Using CHGNet 0.3.0+D3(BJ) in the chgnet package, we look for the biaxial strain in the (0001) plane that brings the volume per atom of AlIn3N4 (R3m) to 14.167 Å³, within 0.020 Å³. What we have to work with is a fixed set of settings, namely -0.8, 0, +0.8 and +1.6 %.

Beginning at 0 %, the result is 14.304 Å³. The value so far is too high, and since stretching a crystal usually gives it more volume, the next setting to try is −0.8 %, which gives 14.175 Å³. That is within the tolerance of the target, so the search stops here.